I looked for the pressure at which GaAlAs2 (P-4m2) has a band gap of 1.057 eV, allowing 0.006 eV either way, and used PBEsol+D3 in PySCF for every run. The geometries were relaxed with PBEsol in a separate step before I ran these calculations. The settings are limited to 0, 1, 2 and 3 GPa, so any run has to use one of them.

The first run, at 0 GPa, gave 0.964 eV. My first run used a setting at one end of the available range, and its value was already too low. That left only the settings on one side, so I ran 1 GPa next, which gave 1.020 eV. A linear estimate from the last two runs points to about 1.7 GPa. I used 2 GPa, the closest available setting, and it gave 1.058 eV. Since this lies within the tolerance, no further runs were needed. The search took three runs in total.